**Screening films that contain aluminium for their band gap**

We look among 11 films that contain aluminium for one with a band gap of 1.722 eV, within 0.080 eV. The band gap is calculated with PBEsol in VASP 6.6.1, one candidate after another. For each candidate, the mean nearest-neighbour distance is already known from earlier calculations, and we list it below.

```
candidate	crystal structure	film	mean nearest-neighbour distance (Å)
AlGa2AsP2(010)	Imm2	5.9 Å	2.37
Al2CuIr(110)	Cmme	6.4 Å	2.51
AlPO4(100)	I-4	10.1 Å	1.58
Al3In2P5(11-20)	R3m	6.0 Å	2.39
AlGa2Sb2As(100)	I-4m2	5.3 Å	2.73
Al5InO9(0001)	–	13 Å, In at the surface	1.84
AlAs(110)	zinc blende	6.0 Å	2.45
Al3Ga2As3P2(010)	Cm	4.0 Å	2.33
AlP(10-10)	wurtzite	10.0 Å	2.32
AlIn2P3(010)	Cc	10.5 Å	2.41
La2Al3In3(0001)	–	9 Å, In at the surface	2.95
```

Among films that contain aluminium, a larger mean nearest-neighbour distance mostly goes with a smaller band gap, as earlier results show. This tells us which candidates to try first. The first candidate is AlGa2Sb2As(100). Its band gap is 0.000 eV. Since the value is too low, we choose AlP(10-10), which has a smaller mean nearest-neighbour distance of 2.32 Å. The calculation yields 1.732 eV. With this value inside the tolerance, the search is complete after two runs, and this crystal is the one sought.